At what share of Si replaced by Ge is the lattice parameter a of ZrSi2 (Cmcm) equal to 3.8008 Å, within 0.0060 Å? We settle this with PBEsol calculations in the unnamed code. Only the settings 0, 12.5, 62.5, 87.5 and 100 % can actually be computed here.

Our first calculation is at 12.5 %, and it gives 3.6873 Å. The value is too low, and one run alone does not show the direction, so we add a run at 87.5 %. Result: 3.7791 Å. Still short of the target, so we push on to 100 %, which gives 3.7992 Å. That is within the tolerance, so the search ends here after three runs.